Which of the crystals that contain indium comes closest to a target shear modulus

The question is which of 10 crystals that contain indium has a shear modulus of 68 GPa, within 2 GPa. The shear modulus is calculated with SevenNet-l3i5 in SevenNet, one candidate at a time.

The table below lists the formation energy of each candidate, as known from earlier calculations.

```json
[
  {"candidate": "InCdSbSe (R3m)", "formation energy (eV/atom)": -0.38},
  {"candidate": "TiIn3O6 (R3)", "formation energy (eV/atom)": -1.86},
  {"candidate": "InAgO (P4/mmm)", "formation energy (eV/atom)": -0.23},
  {"candidate": "ScAlGaInS6 (R3)", "formation energy (eV/atom)": -0.96},
  {"candidate": "Sc3InSi4O14 (C2)", "formation energy (eV/atom)": -2.93},
  {"candidate": "Li4In2SnPb (R-3m)", "formation energy (eV/atom)": -0.30},
  {"candidate": "Al3In2CuO8 (Cm)", "formation energy (eV/atom)": -2.13},
  {"candidate": "InBSb2 (R3m)", "formation energy (eV/atom)": 0.42},
  {"candidate": "ScZn2Al2InO8 (Pm)", "formation energy (eV/atom)": -2.38},
  {"candidate": "YAlIn2O6 (R3)", "formation energy (eV/atom)": -2.35}
]
```

For crystals that contain indium, earlier results suggest that a higher formation energy usually comes with a lower shear modulus, so the choice follows that trend.

For InAgO, the first candidate, the calculation gives 12 GPa. Too low. Moving to a lower formation energy, the next candidate is Sc3InSi4O14 at -2.93 eV/atom, giving 67 GPa. This crystal matches 68 GPa within tolerance, which ends the search.